To identify which of 10 crystals of space group I-4 that contain phosphorus reaches a formation energy of -0.088 eV/atom, within 0.020 eV/atom, the candidates are calculated in turn with PET-MAD-S 1.6 in UPET. Values of the volume per atom, obtained in earlier calculations, are given for each candidate in the following table.

```
candidate,volume per atom (Å³)
Hf2ZnGeP4,22.8
Ga5Sb4P,26.9
NaLiAsPN4,10.9
InCuSn2P4,23.4
TlCuSn2P4,23.8
AlGa4P5,20.3
MgCdGe2P4,22.3
LiZnPS4,21.4
Zn2GaPN4,10.6
Cd2SnPbP4,26.2
```

Earlier results for crystals of space group I-4 that contain phosphorus indicate that a larger volume per atom mostly comes with a higher formation energy, and the candidates are chosen with this in mind.

The search starts with InCuSn2P4, giving -0.184 eV/atom. As the value is too low, Cd2SnPbP4 is calculated next, its volume per atom being larger at 26.2 Å³. The result is -0.083 eV/atom. With this result, the search is concluded. This crystal meets the target.